# Search over biaxial strain in the (010) plane for a set band gap in YSc3AlN5 (Cm)

Aim: find the biaxial strain in the (010) plane at which YSc3AlN5 (Cm) has a band gap of 0.331 eV, within 0.007 eV. The runs use PBE in VASP. Before these calculations, all structures were relaxed with PBEsol. The set-up allows -1, -0.5, 0, +0.5 and +1 % only, so any answer has to come from one of these.

We begin at 0 %, which gives 0.345 eV. The value is above the target. With only one point the direction is unknown, so we try +1 %, which gives 0.384 eV.

By a linear estimate the target sits at about -0.36 %, so the next run is at the nearest available setting, -0.5 %. Result: 0.311 eV. No setting hits the target. -0.5 % and 0 % are neighbours and 0.331 eV lies between their results, but neither is within the tolerance. Closest is 0 % at 0.345 eV. A straight line between the two reaches 0.331 eV at about -0.21 %.